The question is at which pressure the heat capacity at 300 K of Al (fcc) reaches 22.9 J/(K·mol of atoms), within 0.1 J/(K·mol of atoms). We answer it with PET-OMAD-S calculations in UPET. Only 0, 2.5, 5 and 10 GPa are possible settings for a run here.

Run one, at 0 GPa: 23.4 J/(K·mol of atoms).

The first run used an end of the available range and gave a value above the target. Only settings on one side remain, so 2.5 GPa is run next. It gives 23.2 J/(K·mol of atoms).

The linear estimate from the last two runs is about 6.3 GPa. The nearest setting we can use is 5 GPa: 22.9 J/(K·mol of atoms).

That lands within the tolerance around the target 22.9 J/(K·mol of atoms), and we stop.